Using PET-MAD-S 1.6+D3(BJ) in UPET 0.3.1, we calculate the shear modulus of 11 crystals of space group Pmm2 that contain phosphorus one after the other until one reaches 31.9 GPa within 0.5 GPa. The table below lists the volume per atom for every candidate, taken from earlier calculations.

| candidate | volume per atom (Å³) |
|---|---|
| Ga3In3Sb2As2P2 | 26.187 |
| In4SbAsP2 | 28.066 |
| Al6Sb2As3P | 24.188 |
| AlIn3SbAsP2 | 26.526 |
| Al4SbAsP2 | 22.824 |
| GaInAsP | 23.827 |
| In6Sb2As3P | 29.520 |
| Al3InSbAsP2 | 24.113 |
| AlInAsP | 23.874 |
| Al2In2SbAsP2 | 25.302 |
| B4P3N | 10.076 |

The choice of the next candidate follows a trend seen in earlier results for crystals of space group Pmm2 that contain phosphorus: a larger volume per atom mostly comes with a lower shear modulus. We begin with GaInAsP, which gives 35.9 GPa. Too high a value calls for a larger volume per atom. With 24.188 Å³, Al6Sb2As3P fits, and its calculation yields 37.1 GPa. Contrary to the rule of thumb, Al6Sb2As3P takes us further from the target. The volume per atom alone does not decide the outcome, and the search goes on. Since the result exceeds the target, the next candidate has a larger volume per atom. We take Al2In2SbAsP2 (25.302 Å³) and find 31.6 GPa. Here the result agrees with the target of 31.9 GPa, which identifies this crystal as the one sought.